Matching a target density within crystals of four elements

We ask which of 11 crystals of four elements has a density of 8.9 g/cm³, within 0.4 g/cm³, and calculate the density one candidate at a time with PBE in SIESTA. Each candidate comes with a known mean atomic mass, listed below.

```
candidate    structure  mean atomic mass (u)
In3Ni2Cu2Sn       Pmm2                 88.46
Cd2FeAgTe4          Cm                112.37
Mg2HfSnO6       P4/mmm                 44.18
AlGaPN            P3m1                 35.42
LaInTeS            R3m                103.35
Hf2TaNbRe2        C2/m                167.21
SiGeSn4O8         P3m1                 50.25
Cs2BrClO6           Cm                 47.72
TiTaVC             R3m                 72.94
Hf2TaC2N         P-3m1                 95.99
In2NiAu4Sn        Pmm2                149.37
```

Earlier work on crystals of four elements shows the density mostly rising together with the mean atomic mass, so candidates with a higher mean atomic mass are expected to have a higher density.

Hf2TaC2N comes first and gives 13.4 g/cm³. The result exceeds the target. We therefore pick Cs2BrClO6, whose mean atomic mass is lower at 47.72 u, and obtain 3.9 g/cm³. From a linear estimate, the target lies at a mean atomic mass of about 73.13 u. Among the candidates left, TiTaVC is closest with 72.94 u, giving 8.7 g/cm³. This crystal meets 8.9 g/cm³, and the search concludes.